Here the search runs over crystals, not settings: 9 crystals of space group R-3 that contain oxygen, each calculated in turn with SevenNet-l3i5 in SevenNet, until one has a density of 5.4 g/cm³ within 0.1 g/cm³.

For guidance we use the mean atomic mass, which is known for all candidates:

| candidate | mean atomic mass (u) |
|---|---|
| La2ZrPbO6 | 67.2 |
| La2ZnSnO6 | 55.8 |
| AlRuBi2O6 | 64.2 |
| MnSnO3 | 44.3 |
| K2LiOs2O6 | 51.1 |
| TiFeO3 | 30.3 |
| La2MgTiO6 | 44.6 |
| SrSnB2O6 | 32.4 |
| ScAlO3 | 24.0 |

In earlier results for crystals of space group R-3 that contain oxygen, the density mostly rises with the mean atomic mass, so a higher mean atomic mass points to a higher density. This guides our choice. The calculation for K2LiOs2O6, the first candidate, gives 6.0 g/cm³. Since the value is too high, the next candidate has a lower mean atomic mass: La2MgTiO6 with 44.6 u, giving 6.0 g/cm³. This lies above the target. A crystal with a lower mean atomic mass comes next, namely SrSnB2O6 (32.4 u), and the result is 4.4 g/cm³. The last two results give a linear estimate of about 40.0 u for the mean atomic mass. Of the remaining crystals, MnSnO3, at 44.3 u, is nearest, and it gives 5.9 g/cm³. After four runs, we stop. The results and the search rule point to a mean atomic mass between 32.4 u and 44.3 u for the wanted crystal. No candidate left untried has a value there. The nearest we found was 5.9 g/cm³, for MnSnO3.